### Tuning the shear modulus of TiPtGe (half-Heusler) through the share of Pt replaced by Ni

To find the share of Pt replaced by Ni at which TiPtGe (half-Heusler) attains a shear modulus of 86 GPa, within 1 GPa, we performed a series of HISS calculations with the unnamed plane-wave code. Since runs are possible only at 0, 25, 50, 75 and 100 %, the answer is restricted to these values.

We began at 25 %, where the calculation yields 82 GPa. The result lies below the target. Because one run alone does not indicate the direction of change, we carried out a second calculation at 0 %, which yields 77 GPa. The straight line defined by the last two results crosses the target at approximately 45 %, so the next run was made at 50 %, the nearest available setting. It yields 86 GPa. The result is thus within the tolerance, and the search concluded after three runs in total.